# Finding a crystal with a given mean nearest-neighbour distance among crystals that contain bismuth

This page records a search among 10 crystals that contain bismuth for a mean nearest-neighbour distance of 2.872 Å, with a tolerance of 0.060 Å. Each candidate is calculated in turn with PET-MAD-S 1.6 in UPET 0.3.1.

We already have the mean atomic mass for all the candidates. It is given in the table below.

| candidate | structure | mean atomic mass (u) |
|---|---|---|
| GaBiN2 | R-3m | 76.68 |
| Al4Bi3As | P-4m2 | 101.22 |
| Bi2SO2 | Pnnm | 96.40 |
| AlBiO3 | cubic perovskite | 56.79 |
| AlInBi2 | Pmmm | 139.94 |
| LaBi | CsCl type | 173.94 |
| ScGe4Bi3Te10 | Pm | 124.36 |
| Ba4BiSb | I4mm | 146.68 |
| LiLaBi2O7 | I-4m2 | 61.44 |
| Be3GaBi2P | P-6m2 | 77.96 |

For crystals that contain bismuth, previous results suggest that the mean nearest-neighbour distance is usually larger when the mean atomic mass is higher. This steers the search. We start with LiLaBi2O7, which gives 2.124 Å. The value falls short of the target, which points to a higher mean atomic mass. The next candidate is ScGe4Bi3Te10, with 124.36 u, giving 2.844 Å. The result meets the target of 2.872 Å, so this is the crystal we wanted.